The question is at which strain along [100] under uniaxial stress the uniaxial stress of HfTi2NbO8 (Cmm2) reaches -8.97 GPa, within 0.80 GPa. We answer it with PBEsol calculations in VASP. The settings we can actually compute are -2, -1, +1 and +2 %, and no others.

We start at +1 % and get 3.98 GPa. We are too high at the moment. We know that more stretching needs more tensile stress. That points to -2 %, which gives -8.54 GPa. This is close enough to -8.97 GPa, within the tolerance. The search ends after two runs.